The aim is to find, among 11 crystals of four elements, one with a minimum direct gap of 1.412 eV, within 0.100 eV. Candidates are calculated one after the other with HSE06@PBE in GPAW 26.7.0. All calculations start from structures relaxed earlier with PBEsol.

Candidates, with their mean atomic mass as already known:

| candidate | mean atomic mass (u) |
|---|---|
| ZnBeCd2Se4 (Pmm2) | 77 |
| Al6SbAsP4 (Cm) | 40 |
| Ca2TaGaN4 (P4mm) | 48 |
| AlGa3In2N6 (P31m) | 46 |
| AlGa2In2N5 (Imm2) | 47 |
| Y2I2NCl (P-4m2) | 80 |
| LiHC2O2 (P-1) | 11 |
| Al2In3As2P3 (Cm) | 64 |
| Al2InAs2P (P3m1) | 58 |
| SrCdSbF (P4/nmm) | 85 |
| CaLi2SiO4 (P3_121) | 18 |

Previous results on crystals of four elements indicate that the minimum direct gap is mostly smaller when the mean atomic mass is higher. This trend directs the search.

1. The first candidate is AlGa3In2N6. Its minimum direct gap comes out as 2.395 eV.
2. Above target, so the next candidate is Al2InAs2P, with a higher mean atomic mass of 58 u. It gives 1.704 eV.
3. Fitting a straight line to the last two points places the target near a mean atomic mass of 63 u. Al2In3As2P3, with 64 u, is nearest among those left and yields 1.682 eV.
4. The value is too high. The candidate ZnBeCd2Se4 has a higher mean atomic mass, 77 u, and its result is 2.093 eV.
5. The result for ZnBeCd2Se4 moved away from the target, against the rule of thumb. The mean atomic mass alone does not decide the outcome. The search continues. Since the value is above the target, the search moves to a higher mean atomic mass. SrCdSbF, at 85 u, yields 1.363 eV.

With 1.363 eV, SrCdSbF meets the target. The search ends after five runs.